## Tuning the maximum zone-centre phonon frequency without LO shift of HfNiSi (half-Heusler) by pressure

At what pressure does the maximum zone-centre phonon frequency without LO shift of HfNiSi (half-Heusler) reach 323.89 cm⁻¹, within 1.00 cm⁻¹? Calculations with PBEsol in VASP 6.6.1 were used to find out. Calculations are available only at the following settings: 0, 2, 4 and 8 GPa.

Starting from 2 GPa, the first result is 317.42 cm⁻¹.

The result lies below the target. To learn which way to move, a second run was made at 0 GPa, and it gives 311.10 cm⁻¹.

A straight-line estimate through the last two runs lands at about 4.0 GPa. Since 4 GPa is the nearest available setting, that was run next, giving 323.41 cm⁻¹.

That is close enough to the target of 323.89 cm⁻¹, and the search ends.